**Finding a crystal with a target band gap among crystals that contain gallium**

The task is to pick out, from 8 crystals that contain gallium, one that has a band gap of 0.47 eV within 0.04 eV. We calculate the band gap for a single candidate at a time with HSE06@PBE, run in GPAW. For these calculations we started from crystal structures that had been relaxed with PBE+D3(BJ).

We already know the mean atomic mass for all candidates, and it is listed below.

| candidate | structure | mean atomic mass (u) |
|---|---|---|
| Ga6In2TeSe7 | P3m1 | 83.0 |
| Ga5InTe5Se | Cm | 98.4 |
| Ga8TeSe7 | P3m1 | 77.4 |
| GaInS2 | Pm | 62.2 |
| Al2GaInSe6 | Cm | 71.2 |
| GaTe | R3m | 98.7 |
| GaSBr | Pmmn | 60.6 |
| GaIn5Se6 | Cm | 93.1 |

We can let earlier results guide the search. Among crystals that contain gallium, those with a higher mean atomic mass have mostly shown a smaller band gap.

To get started, we calculate Ga8TeSe7 and obtain 1.20 eV. The result is too high. Following our rule, we turn to Ga5InTe5Se, which has a higher mean atomic mass of 98.4 u, and obtain 1.00 eV. To bring the value down toward the target, we pick a crystal with a higher mean atomic mass, namely GaTe with 98.7 u. It yields 0.49 eV. This crystal therefore meets the target of 0.47 eV within the tolerance, and the search stops after three runs.